I search for the biaxial strain in the (11-20) plane at which the strain normal to the plane of Ti3Ta3Al2C4 (P-3m1) comes to -0.408 %, accepting a deviation of 0.080 %. Each run is a PBE calculation in VASP 6.6.1. The settings available to me are -1.6, -0.8, +0.8 and +1.6 %, and nothing in between.

My first calculation is at +1.6 %, and the result is -0.733 %.

So far the value is too low. From physics, a crystal that is stretched in a plane usually gets thinner across it. I therefore continue with +0.8 %, and the result is -0.373 %. This is within the tolerance, so the search ends here after two runs.